For YSe2 (fluorite), the pressure should reach 1.4 GPa, within 0.1 GPa. The task is to find the volume per atom at which this happens. Each run is a PBE calculation in VASP. The set of possible settings is 25.813, 26.351, 26.889 and 26.978 Å³, and no others can be run.

At 25.813 Å³, the first run gives 2.7 GPa. So far the result is too high. Since a smaller volume means a higher pressure, the next setting should be 26.351 Å³. The run with 26.351 Å³ gives 1.3 GPa.

This is within the tolerance. The search is complete. Between the runs, an interpolation puts exactly 1.4 GPa at about 26.3126 Å³.